### Pressure required for a target Poisson's ratio in Si (diamond)

At which pressure does the Poisson's ratio of Si (diamond) come to 0.2740, within 0.0030? Calculations with PBEsol in Quantum ESPRESSO 7.5 are used to answer this. No runs can be made at settings other than 0, 2, 4, 6 and 8 GPa.

The first run, at 2 GPa, gives 0.2472. Too low so far. To find out which way to go, a second run is made at 0 GPa, with the result 0.2307.

The last two runs define a straight line that meets the target at about 5.2 GPa. Running at the nearest available setting, 6 GPa, gives 0.2753. The run at 6 GPa gives 0.2753, which meets the target of 0.2740 after three runs.

The following table gives every run described above, in chronological order.

\begin{tabular}{lr}
\hline
pressure (GPa) & Poisson's ratio \\
\hline
2 & 0.2472 \\
0 & 0.2307 \\
6 & 0.2753 \\
\hline
\end{tabular}